A crystal with a band gap of 4.90 eV, within a tolerance of 0.20 eV, is sought among 12 crystals with the spinel structure that contain oxygen. Calculations are performed one crystal at a time, with r2SCAN in VASP 6.6.1.

The table below lists the formation energy of the candidates, as determined in earlier calculations.

| candidate | formation energy (eV/atom) |
|---|---|
| Li2MoO4 | -2.364 |
| CoNi2O4 | -1.171 |
| MgGa2O4 | -2.412 |
| CaCo2O4 | -1.836 |
| TiFe2O4 | -2.194 |
| In2CuO4 | -1.391 |
| CdAl2O4 | -2.736 |
| ZnAl2O4 | -2.951 |
| In2NiO4 | -1.462 |
| MgIn2O4 | -2.168 |
| Au2MoO4 | -0.853 |
| MgAl2O4 | -3.320 |

For crystals with the spinel structure that contain oxygen, earlier results indicate that the band gap is mostly smaller where the formation energy is higher. The candidates are chosen on this basis.

1. A first calculation for In2NiO4 gave a band gap of 0.00 eV.
2. Being below the target, the result points to a lower formation energy. For ZnAl2O4 (formation energy -2.951 eV/atom), the calculation gave 4.78 eV.

The result lies within the tolerance, and the crystal is taken as the one that was looked for.